Of 11 point defects in crystals that contain selenium, one was sought with a change in volume per atom of -0.517 %, within 0.100 %. The change in volume per atom was calculated candidate by candidate, using PBE+D3(BJ) in GPAW.

Known from previous calculations, the distance to the site's neighbours of the candidates was as follows.

| candidate | crystal structure | defect | mean distance to neighbours (Å) |
|---|---|---|---|
| TaMo3Se3S5 | Pm | 10% Cl | 2.490 |
| Hf2SeS3 | P3m1 | P-doped, cell of 24 atoms | 2.572 |
| In4Se3S | P3m1 | 8.33% Bi | 2.927 |
| Al4Se3S | P3m1 | 25% Sn | 2.660 |
| Ga3InSe2S2 | P3m1 | Ge-doped, cell of 32 atoms | 2.462 |
| Ga7InSe8 | Pm | 12.5% Cl | 2.791 |
| Al2SeS | P-6m2 | 12.5% P | 2.298 |
| ZrTiTe2Se2 | Pm | P-doped, cell of 24 atoms | 2.447 |
| TaTeSe | R3m | 25% Bi | 2.919 |
| WTeSe | P-6m2 | I-doped, cell of 24 atoms | 2.790 |
| WMoSe4 | P-3m1 | 25% Sb | 2.815 |

Earlier results for point defects in crystals that contain selenium showed that those with a larger distance to the site's neighbours mostly had a larger change in volume per atom. This guided the choice of candidates.

1. Run 1 was on Al4Se3S with 25% Sn. The change in volume per atom came to 0.928 %.
2. The last result was above the target. Next was Ge-doped Ga3InSe2S2, chosen for its smaller distance to the site's neighbours of 2.462 Å, and it gave -0.537 %.

Its result lay within the tolerance, so this was the crystal looked for. The search ended after two runs.